At which pressure does the Young's modulus of BaClF (P4/nmm) come to 58.2 GPa, within 0.8 GPa? We answer this with PBEsol calculations in Quantum ESPRESSO 7.5. Calculations are only available at the following settings: 0, 1.5, 3 and 6 GPa.

The starting point is 0 GPa, with a result of 53.4 GPa.

A first run at the outermost setting gave a value that was too low. The only way to go from there is toward the other end, so we tried 3 GPa next and got 62.0 GPa.

Following a straight line through the last two runs, the target falls at about 1.7 GPa. So the next run is at 1.5 GPa, the nearest available setting, giving 58.1 GPa.

That falls within the tolerance, which finishes the search after three runs.